**Screening crystals that contain molybdenum for a target density**

In this exercise, we search 12 crystals that contain molybdenum for one with a density of 8.34 g/cm³, to within 0.20 g/cm³. Each candidate is calculated separately with rev-vdW-DF2 in CP2K 2026.2.

Before starting, here is the mean atomic mass of every candidate:

| candidate | structure | mean atomic mass (u) |
|---|---|---|
| W3MoTe3SeS4 | Pm | 103 |
| WMoTe2S2 | P3m1 | 100 |
| ReMoS4 | P2_1/m | 68 |
| ReMoS4 | P-6m2 | 68 |
| ReW2MoSe8 | Pm | 107 |
| MoSn3Se8 | P-3m1 | 90 |
| WMoS4 | Pmma | 68 |
| Ta2Ru3MoSi3 | Amm2 | 94 |
| TiNbMo2 | Imm2 | 83 |
| Ta3Mo | Fm-3m | 160 |
| NbMoSe4 | P-6m2 | 84 |
| WMo3Te3Se3S2 | Pm | 96 |

To choose the next candidate, we use a trend seen in earlier results for crystals that contain molybdenum: those with a higher mean atomic mass mostly have a higher density.

First we calculate ReMoS4 (P-6m2) and obtain 6.35 g/cm³.

The value is too low, so we choose MoSn3Se8, which has a higher mean atomic mass of 90 u. The calculation gives 5.88 g/cm³.

This goes against the rule of thumb: MoSn3Se8 takes us further from the target. Clearly the mean atomic mass is not the only factor, and the search goes on. We need a higher result, which points to a higher mean atomic mass. ReW2MoSe8, with 107 u, gives 8.25 g/cm³.

This is within the tolerance, so this crystal is the one we were looking for.